# Finding the biaxial strain in the (001) plane that gives BiTeS (C2/m) a set density

Which biaxial strain in the (001) plane gives BiTeS (C2/m) a density of 7.121 g/cm³, within 0.020 g/cm³? Runs with PET-OMAD-S in UPET 0.3.1 settle it. No setting other than -2, -1, 0, +1 and +2 % can be run.

Starting point: +2 %, giving 6.653 g/cm³. The current result is too low. Because stretching a crystal usually lowers its density, the step goes to +1 %. It gives 6.750 g/cm³.

The linear estimate from the last two runs is about −2.8 %, so the next run is at −2 %, the closest available setting: 7.108 g/cm³. That meets the target 7.121 g/cm³ within the tolerance. Search complete after three runs.